# Selection of a crystal from crystals of four elements by its minimum direct gap

Among 9 crystals of four elements, a crystal with a minimum direct gap of 3.051 eV, within 0.090 eV, is sought. Calculations with r2SCAN in GPAW are carried out for one candidate after another. Prior to these calculations, all structures were relaxed with PBEsol. The mean atomic mass of each candidate is already known and is listed below.

| candidate | structure | mean atomic mass (u) |
|---|---|---|
| Zn2CdSeS2 | I-4m2 | 64.4 |
| AlGa5As3P3 | Pmm2 | 57.8 |
| Al2GaIn3P6 | P3m1 | 54.5 |
| Al2Ga5BiO12 | R3 | 40.2 |
| Zn3TeSeS | P3m1 | 72.5 |
| Al4GaInN6 | Cm | 31.4 |
| CsSnBrCl2 | P4/mmm | 80.5 |
| BaZrAl2O6 | I-42m | 37.9 |
| ZrAl2PbO6 | R32 | 44.8 |

For crystals of four elements, earlier results indicate that the minimum direct gap mostly falls as the mean atomic mass rises. Candidates were therefore chosen on this basis.

1. The search begins with Zn2CdSeS2, which gives 1.866 eV.
2. Since the value is too low, a candidate with a lower mean atomic mass is chosen. Al2Ga5BiO12 (40.2 u) gives 3.062 eV.

The target 3.051 eV is thereby met, so this crystal was taken as the one looked for.